**Which biaxial strain in the (001) plane gives Pb2SeS (P4/mmm) the required strain normal to the plane**

MACE-MPA-0 calculations in MACE locate the biaxial strain in the (001) plane that gives Pb2SeS (P4/mmm) a strain normal to the plane of −0.528 %, within 0.050 %. The available runs cover -1.5, -0.75, +0.75 and +1.5 % and no settings in between.

A first calculation at +0.75 % returns −0.255 %. The current result is too high, and a crystal that is stretched in a plane usually gets thinner across it. The search therefore tries +1.5 % next and obtains −0.509 %. That result meets the tolerance, and the search ends after two runs.